The question here is which of 10 crystals that contain silicon reaches a Young's modulus of 85.47 GPa, give or take 6.00 GPa. We calculated the Young's modulus one candidate at a time, using LDA in CP2K. From earlier calculations we already know the volume per atom for every candidate. These values are shown here:

```
candidate,volume per atom (Å³)
ZrSi (Pnma),16.92
Si6SnC (R3m),18.10
Cd2SiGeAs4 (I-4),23.76
Si2Ge3Sn (I-4m2),22.60
Si3Ge2Sn (P3m1),22.34
CaScSiH (P-6m2),17.89
Si4GeSnC2 (I-4),15.33
Al2Si2TeS (P2/m),23.51
Mg2Si (antifluorite),20.79
Si7C (P-43m),16.75
```

Among crystals that contain silicon, earlier results show that a lower Young's modulus is mostly found where the volume per atom is larger. This guided our choice. The first candidate is Si2Ge3Sn, and its Young's modulus comes out as 126.72 GPa. This is too high, so next we tried a crystal with a larger volume per atom: Cd2SiGeAs4, whose volume per atom is 23.76 Å³. It gives 85.85 GPa. Since this is within the tolerance of the target, we can stop here.